Among 10 crystals of space group P4_2/mnm, the aim is a density of 16.69 g/cm³ (tolerance 0.30 g/cm³). Candidates are calculated one by one using PBEsol in VASP.

The table lists each candidate with its known mean atomic mass.

| candidate | mean atomic mass (u) |
|---|---|
| ZnF2 | 34.5 |
| MgO | 20.2 |
| Ta2CuO6 | 57.9 |
| In3Os | 133.7 |
| HgS | 116.3 |
| Li2CrF6 | 20.0 |
| Ta | 180.9 |
| BeO | 12.5 |
| In3Ru | 111.4 |
| BiO2 | 80.3 |

Guided by earlier results for crystals of space group P4_2/mnm, in which the density is mostly higher where the mean atomic mass is higher, the search proceeds accordingly.

The first candidate is In3Os, with a density of 9.93 g/cm³. The result falls short of the target. We turn to Ta, whose mean atomic mass is higher at 180.9 u, and obtain 16.63 g/cm³. No further candidates need to be examined, since this crystal meets the tolerance.